At which biaxial strain in the (001) plane does the density of states near the Fermi level of TiCrBr2O2 (Pmm2) reach 0.64 states/eV per atom, within 0.01 states/eV per atom? We answer this with rVV10 calculations in VASP 6.6.1. The settings available for the runs are -3, -2, -1 and 0 %, and no others.

First setting: 0 %. Result: 0.68 states/eV per atom.
The value from the first run, made at the extreme setting, is too high. With only one direction left, we take -1 % next. The result is 0.64 states/eV per atom.
That result is close enough to the target of 0.64 states/eV per atom, and we stop after two runs.